The target is a mean nearest-neighbour distance of 2.712 Å for Cs2LiLaCl6 (Fm-3m), with a tolerance of 0.009 Å. The setting varied is the pressure. Each run uses PET-OMat-S in UPET 0.3.1. Calculations are available only at 0, 1, 2, 3 and 4 GPa.

Run 1 is at 0 GPa and gives 2.894 Å. A result that is too high calls for a change of setting. The change is chosen because pressure usually brings the atoms closer together. 2 GPa is taken next. It yields 2.785 Å.

The last two runs define a straight line. It meets the target at about 3.3 GPa. The next run is at 3 GPa, the nearest available setting, and gives 2.747 Å. By a straight line through the last two results, the target lies at about 3.9 GPa. Of the available settings, 4 GPa is nearest. It yields 2.714 Å. This value is close enough to the target. The search is complete.